The question was at which pressure the mean nearest-neighbour distance of GdYN2 (P-6m2) comes to 2.337 Å, within 0.004 Å. I answered it by calculations with PET-OMat-S in UPET 0.3.1. Runs are possible only at the following settings: 0, 5, 10 and 15 GPa.

I began at 15 GPa, which gave 2.260 Å. It is known that pressure usually brings the atoms closer together. As the value was too low, the next run used 10 GPa, and the result was 2.282 Å. On a straight line through the two latest runs, the target falls at about −2.5 GPa. The run at 0 GPa, the closest available, gave 2.340 Å. As this is within the tolerance, no further runs were needed. The search took three runs in total.